The question is which biaxial strain in the (001) plane brings the band gap of CeO2 (fluorite) to 1.89 eV, within 0.01 eV. Calculations with PBEsol in CP2K 2026.2 answer it. The set of possible settings is limited to 0, +0.75, +1.5 and +2.25 %.

At 0 %, the first result is 2.00 eV. The first setting lay at the edge of the range. The resulting value was too high. The search could only continue in one direction. It continued with +0.75 %. The value there is 1.95 eV. A straight line through the last two results points to roughly +1.65 %. The next run uses +1.5 %, the nearest setting. It yields 1.89 eV. This matches the target within the tolerance. The search ends here.